Target: a density of 4.972 g/cm³ for Mn2SbAsO6 (R3m), within 0.020 g/cm³. To get there, the biaxial strain in the (0001) plane is changed and each run is calculated in VASP with PBE. Calculations are limited to -3, -1.5, 0, +1.5 and +3 %.

First run at 0 %: 5.066 g/cm³.

Stretching a crystal usually lowers its density. With the value too high, that points to +1.5 % as the next setting. Result: 4.972 g/cm³. This meets the target of 4.972 g/cm³. Search ends.